Which strain along [001] under uniaxial stress brings the volume per atom of SiC (zinc blende) to 10.345 Å³, within 0.010 Å³? WC calculations in GPAW 26.7.0 give the answer. Calculations can be done at -2.4, -1.2, 0, +1.2 and +2.4 % and at no other settings.

The search starts at 0 %, which gives 10.381 Å³. The current result is too high. This points to −1.2 %, because stretching a crystal usually gives it more volume, and the run at −1.2 % gives 10.322 Å³. The search ends without a match. Of −1.2 % and 0 %, whose results enclose the target 10.345 Å³, −1.2 % is closer with 10.322 Å³, but still outside tolerance. A linear estimate places the target at about −0.7 %.